### Locating the share of Ti replaced by Sc at which TiN (rock salt) reached the desired volume per atom

Calculations with PET-OMAD-S in UPET 0.3.1 were made to find at which share of Ti replaced by Sc the volume per atom of TiN (rock salt) would come to 11.1 Å³, with a tolerance of 0.1 Å³. Calculations could be performed at 0, 33.3, 66.7 and 100 %, and at these settings alone.

A first run was made at 0 %. It gave 9.3 Å³. A value that was too low came from the first run, which had used the outermost setting. This left settings on a single side, and the run with 66.7 % that came next gave 10.4 Å³.

Moving further in the same direction, to 100 %, gave 11.1 Å³, since the last step had not gone far enough. The result was therefore close enough to the target of 11.1 Å³, and no further runs were made.